### Search over share of In replaced by Al for a set lattice parameter a of Ga3InSeS3 (P3m1)

The question is which share of In replaced by Al brings the lattice parameter a of Ga3InSeS3 (P3m1) to 3.7072 Å, within 0.0040 Å. Calculations with PBE+D3(BJ) in GPAW 26.7.0 answer it. The set of possible settings is limited to 0, 33.3, 66.7 and 100 %.

First setting: 66.7 %. Result: 3.6611 Å.

This undershoots the target. A second setting, 33.3 %, tests the direction. The result is 3.6850 Å.

A straight line through the last two results points to roughly 2 %. The next run uses 0 %, the nearest setting. It yields 3.7095 Å.

The value falls inside the tolerance. The search took three runs in all.